The aim was a density of 7.212 g/cm³ for Mo4Te5S3 (Pm), within 0.010 g/cm³, by varying the biaxial strain in the (001) plane. Calculations used PBE+D3(BJ) in VASP. Only -1.5, 0, +1.5 and +3 % are available as settings for the runs.

The run at 0 % gives 7.148 g/cm³. The current result is too low. Because stretching a crystal usually lowers its density, the search moved to -1.5 %, which gave 7.219 g/cm³.

The result is close enough to 7.212 g/cm³, so no further runs were needed. From interpolation between the runs, we estimate that 7.212 g/cm³ is met exactly at about -1.35 %.